At which share of S replaced by Te does the lattice parameter a of SnPb3S4 (P4/mmm) reach 4.24 Å, within 0.02 Å? Calculations with MACE-MPA-0 in MACE answer this. Runs are available only at 0, 25, 50, 75 and 100 %.

The run at 50 % comes first and gives 4.45 Å. With the result too high and only one run so far, a second is made at 100 %: 4.62 Å. Because the last change moved away from the target, the next run goes to 25 % and yields 4.33 Å. A linear estimate from the last two results puts the target near 2 %. The closest setting is 0 %, which gives 4.23 Å. This meets the target of 4.24 Å within the tolerance, and the search stops after four runs.